Which strain along [010] under uniaxial stress gives AlGaAsP (Pmm2) a minimum direct gap of 1.28 eV within 0.01 eV? Runs with PBEsol in SIESTA answer this. Only the settings -2.4, -1.6, -0.8 and 0 % are available for runs.

Run 1 at 0 %: 1.42 eV. -1.6 % is tried next, as the first run, made at the outermost setting, came out too high and left settings on one side only. Result: 1.28 eV. The search is complete after two runs, as this result lies within tolerance.